Setting the maximum zone-centre phonon frequency without LO shift of WMoO6 (P4/mmm) by varying the biaxial strain in the (001) plane

Which biaxial strain in the (001) plane gives WMoO6 (P4/mmm) a maximum zone-centre phonon frequency without LO shift of 985.5 cm⁻¹, within 4.0 cm⁻¹? We address this with r2SCAN calculations in the unnamed plane-wave code. Calculations are available only at 0, +0.5, +1 and +1.5 %.

Our first run uses 0 % and returns 1011.5 cm⁻¹.

At the edge of the available range, the first setting gives a value above the target. The search is thus restricted to one side. Setting +1 % is tried next and yields 961.6 cm⁻¹.

Fitting a straight line to the last two points gives roughly +0.52 %. The nearest setting we can use is +0.5 %. It returns 986.2 cm⁻¹.

This agrees with the target within the tolerance, and the search ends.